Using PBE in VASP, I searched for the biaxial strain in the (0001) plane at which the calculated band gap of Sc2AlGaO6 (R3) equals 4.551 eV to within 0.030 eV. Calculations can be carried out only at the following settings: -1.2, 0, +1.2 and +2.4 %.

My first run used +2.4 % and gave a value of 3.954 eV. My first run, at an end of the range of settings, fell short of the target. With every remaining setting on one side of it, I continued with +1.2 % and obtained 4.225 eV.

The last two runs, joined by a straight line, point to about -0.2 %. At 0 %, the closest available setting, I obtained 4.495 eV. I continued in the same direction to -1.2 %, as the last step had not gone far enough. This yielded 4.638 eV. No available setting reached the target. The neighbouring settings -1.2 % and 0 % gave results on either side of 4.551 eV, but neither fell within the tolerance. The closer of the two was 0 %, with 4.495 eV, and a linear interpolation between them places the target at about -0.5 %.